The band gap of Ge2SeS (Pmc2_1) is to be brought to 1.73 eV, within 0.02 eV, by adjusting the number of layers. Each run is an HSE06@PBE calculation in GPAW. The geometries were taken from an earlier relaxation with rev-vdW-DF2. Results can be obtained at 1, 2, 3 and 4 layers and at no other setting.

The initial run is made at 4 layers and gives 1.25 eV. The search began at the end of the range. That first value was too low. So the remaining settings all lie on one side. Next comes 3 layers, which gives 1.40 eV. The previous step moved towards the target without reaching it. Continuing to 2 layers yields 1.56 eV. The last step went the right way but not far enough, so the next run is at 1 layer, further on. It gives 1.72 eV. That result lies within the tolerance, and the search is complete.